For ZrO2 (P4_2/nmc), runs with SevenNet-0 in SevenNet were used to locate the share of Zr replaced by Sn that gives a lattice parameter c of 5.3460 Å ± 0.0100 Å. The search is restricted to the computed settings, namely 0, 25, 50, 75 and 100 %.

The search begins at 75 %, where the result is 5.4672 Å. The result lies above the target. To establish the direction, a second calculation is performed at 100 %, which yields 5.5317 Å. A linear estimate from the last two results places the target near 28 %. The closest setting, 25 %, gives 5.3512 Å. This is within the tolerance, and the search ends here.